The aim is the share of Si replaced by Ge at which Si (P6_3/mmc) has a volume per atom of 20.0 Å³ (tolerance 0.1 Å³). Runs were done with Tersoff in LAMMPS 22 Jul 2025. The setting can only take the values 0, 25, 50, 75 and 100 %.

At 25 % the result is 20.6 Å³. The value is above target. To find the direction, a second run at 75 % gives 21.9 Å³. The last two runs, joined by a straight line, reach the target at roughly 2 %. At 0 %, the nearest possible setting, the result is 20.0 Å³. That is close enough to 20.0 Å³ to be within the tolerance, so no further runs are needed.

The table below lists every run from this procedure in the order it was carried out.

```
share replaced (%)  volume per atom (Å³)
25                                  20.6
75                                  21.9
0                                   20.0
```